**The pressure at which NiSb (NiAs type) reaches the wanted density of states near the Fermi level**

Our aim was to tune the pressure until the density of states near the Fermi level of NiSb (NiAs type) came within 0.006 states/eV per atom of 0.414 states/eV per atom. All runs were done in the unnamed code with PBEsol. The runs were limited to 0, 5, 10, 15 and 20 GPa, so no other settings were available to us.

We started at 10 GPa and got 0.442 states/eV per atom. This is too high, and one run cannot tell us which way to go, so we tried 20 GPa next. It gives 0.390 states/eV per atom.

From a straight line through the last two runs we expect the target at about 15.4 GPa. The nearest setting is 15 GPa, giving 0.414 states/eV per atom. That lies within the tolerance of the target, so no more runs are needed.